Here it is shown how one of 16 films with (010) faces can be found with a surface energy within 0.080 J/m² of 0.924 J/m². Each calculation is made with PET-OMat-S+D3(BJ) in UPET and covers a single candidate. Before the search is started, the known values of mean nearest-neighbour distance for the candidates are listed, taken from earlier calculations.

\begin{tabular}{lrrr}
\hline
candidate & crystal structure & film & mean nearest-neighbour distance (Å) \\
\hline
Li3Al2GaO6(010) & C2/m & 12.8 Å & 1.915 \\
AlGa2Sb2As(010) & Imm2 & 8.6 Å & 2.562 \\
GaIn2SbAs2(010) & Imm2 & 12.9 Å & 2.571 \\
ZnCd2Hg3Te3S3(010) & Cm & 6.5 Å & 2.530 \\
Al2GaInS6(010) & Cm & 5.5 Å & 2.260 \\
AlInP2(010) & Pmc2\_1 & 6.9 Å & 2.418 \\
MgZnO2(010) & Pmc2\_1 & 5.6 Å & 1.901 \\
Sc4AlN5(010) & Immm & 6.6 Å & 2.155 \\
GaIn4AsP4(010) & Cm & 6.2 Å & 2.485 \\
ScAlIn2N4(010) & Cm & 3.4 Å & 1.922 \\
LiTaO3(010) & Cmcm & 11.3 Å & 1.892 \\
Al6SbAs3P2(010) & Cm & 12.1 Å & 2.398 \\
Li2ScBiS4(010) & C2/m & 9.5 Å & 2.481 \\
Ge2SiN4(010) & P2\_1/m & 6.0 Å & 1.730 \\
Sr2HfO4(010) & Pbam & 10.3 Å & 2.177 \\
BaCl2(010) & Pnma & 9.3 Å & 3.048 \\
\hline
\end{tabular}

From earlier results it is known that, for films with (010) faces, the surface energy is mostly lower when the mean nearest-neighbour distance is larger. This rule, which is limited to films with (010) faces, is followed here.

The first candidate is ScAlIn2N4(010), for which a surface energy of 1.521 J/m² is obtained.

This result is too high, so a crystal with a larger mean nearest-neighbour distance is chosen next: Sr2HfO4(010), whose mean nearest-neighbour distance is 2.177 Å. It gives 1.417 J/m².

The value is too high. The next candidate is therefore Al6SbAs3P2(010), whose mean nearest-neighbour distance of 2.398 Å is larger, and 0.895 J/m² is found for it.

This result lies within the tolerance, and the search among the crystals is stopped here after three runs.